Runs with PBEsol in VASP 6.6.1 determine at which share of La replaced by Y the lattice parameter b of LaTeO (Cmce) equals 6.217 Å, within 0.009 Å. The search is limited to the settings 0, 25, 50, 75 and 100 %.

The first run, at 75 %, gives 6.115 Å.

The first result falls short of the target, but one point does not fix the direction. A run at 25 % gives 6.217 Å. The target of 6.217 Å is met within the tolerance, so no further run is needed.